To find a formation energy of -1.027 eV/atom within 0.040 eV/atom among 11 crystals that contain indium, we calculated the candidates one at a time with MACE-MPA-0 in MACE. Here is the volume per atom for each candidate, taken from earlier calculations.

```
candidate    structure  volume per atom (Å³)
AlInS3             R3c                19.844
Mn2ZnIn8Cu        P422                21.063
Mn2In8NiCu        P422                20.352
GaInSe2           I222                26.735
Al3Ga4InO12      P-3m1                10.555
InBAsP          Pmn2_1                19.610
Al4GaInN6           Cm                11.625
In2SeS          P4/mmm                24.580
Al2In2As3P         R3m                25.513
InP2BrO4        P4/mmm                13.174
In5SbAs4           R3m                30.998
```

Since earlier results for crystals that contain indium show a larger volume per atom mostly going with a higher formation energy, the search follows that pattern when choosing candidates. We start with Al3Ga4InO12, which gives -2.266 eV/atom. The result is below the target, so the next candidate should have a larger volume per atom. Mn2ZnIn8Cu, with 21.063 Å³, comes out at 0.043 eV/atom. Since that is too high, we pick InP2BrO4, whose volume per atom is smaller at 13.174 Å³. Its result is -1.013 eV/atom. That fits, so the search stops with this crystal.